Screening crystals of two elements for a target density

We searched among 11 crystals of two elements for one with a density of 13.21 g/cm³, within 0.40 g/cm³, calculating the density with PBEsol+D3 in GPAW 26.7.0 for one candidate at a time.

The known values of the mean atomic mass for the candidates are collected in the following table.

| candidate | mean atomic mass (u) |
|---|---|
| AlPt (CsCl type) | 111.03 |
| TiRh (CsCl type) | 75.39 |
| SiO2 (rutile) | 20.03 |
| CuO (Cccm) | 39.77 |
| Ti3Al (P-6m2) | 42.65 |
| SiO2 (P6_422) | 20.03 |
| Rh3Ir (Cu3Au type) | 125.24 |
| TaSi2 (P6_422) | 79.04 |
| CoO (rock salt) | 37.47 |
| RbAu (CsCl type) | 141.22 |
| GaN (wurtzite) | 41.87 |

For crystals of two elements, a higher mean atomic mass has mostly been found alongside a higher density in earlier results, which informed the order in which candidates were examined.

For the first candidate, SiO2 (rutile), we obtain a density of 4.21 g/cm³. As the value lies below the target, the search continued with Rh3Ir, which has a higher mean atomic mass of 125.24 u and gives 15.52 g/cm³. Going by a linear estimate through the last two results, the target lies at a mean atomic mass near 103.75 u. Among the remaining crystals, AlPt is closest with 111.03 u, and it gives 13.17 g/cm³. The search concludes with AlPt, whose value of 13.17 g/cm³ lies within the tolerance, after three runs.